To find out at which biaxial strain in the (11-20) plane the maximum zone-centre phonon frequency without LO shift of GaN (wurtzite) equals 657 cm⁻¹ within 2 cm⁻¹, a series of PBEsol runs was made in Quantum ESPRESSO. Runs exist for -1.6, -0.8, 0, +0.8 and +1.6 % and for no other settings.

The search begins at +0.8 %, with a result of 668 cm⁻¹.

Too high so far. To see which way the value moves, we add a run at +1.6 %, which gives 656 cm⁻¹. That is within the tolerance, so the search stops here.